Using PBE+D3(BJ) in VASP 6.6.1, I looked for the biaxial strain in the (0001) plane at which the in-plane stress of ZrSnO4 (P-3m1) equals -3.3 GPa to within 0.6 GPa. I could only run the calculations at -1.5, -0.75, +0.75 and +1.5 %, so the answer has to come from those settings.

At -1.5 %, the result is -6.2 GPa. So far the value was too low. It is well established that more stretching needs more tensile stress, so the next setting to try was -0.75 %, and it gave -3.0 GPa.

Since this is within the tolerance, there was no need for another run. Interpolated between the runs, the point of exactly -3.3 GPa comes at about -0.820 %.